## Finding the strain along [110] under uniaxial stress that gives GeO2 (rutile) a set volume per atom

Task: find the strain along [110] under uniaxial stress at which the volume per atom of GeO2 (rutile) reaches 9.286 Å³ within 0.010 Å³, using PBEsol calculations in VASP. Runs can be made at -2, -1, 0, +1 and +2 % only.

The first run, at 0 %, gives 9.425 Å³. Because stretching a crystal usually gives it more volume, a value that is too high calls for −1 %. Result: 9.352 Å³.

The last two runs, joined by a straight line, point to about −1.9 %. At −2 %, the closest available, the result is 9.282 Å³. The result is close enough to 9.286 Å³, so the search is complete after three runs.